Target: a maximum zone-centre phonon frequency without LO shift of 184.4 cm⁻¹ for ZnPt (P4/mmm), within 0.6 cm⁻¹, to be reached by adjusting the biaxial strain in the (001) plane. Runs use PBE in VASP 6.6.1. We can run at -2, -1, 0, +1 and +2 %, nothing in between.

Run one is at 0 % and gives 190.4 cm⁻¹. That is too high, and one run does not show which way to go, so a second run is made at +2 %. It gives 184.8 cm⁻¹. Close enough to 184.4 cm⁻¹, and the search stops here.